Goal: find the shear strain between [001] and [010] at which HfPtSe2S2 (P2/m) has a band gap of 0.850 eV (±0.007 eV). All runs used HSE03 in the unnamed code. Relaxation was done separately, with PBE+D3(BJ). Runs are only available at 0, +1.12, +2.25 and +3.38 %.

Starting at 0 %: 0.910 eV. The value from the first run, at the edge of the available settings, is too high. That leaves one direction only, and +1.12 % gives 0.893 eV. A straight line through the last two runs reaches the target at about +4.0 %. The nearest available setting is +3.38 %, which gives 0.829 eV. Drawing a straight line through the last two results gives about +2.6 %. At +2.25 %, the closest setting, the result is 0.865 eV. The target of 0.850 eV lies between the results for +2.25 % and +3.38 %, which are adjacent settings, yet neither is within the tolerance. +2.25 % comes closest at 0.865 eV. Linear interpolation puts the crossing near +2.7 %.

For reference, here are all the runs in the order they were made.

```
strain (%)  band gap (eV)
0                   0.910
1.12                0.893
3.38                0.829
2.25                0.865
```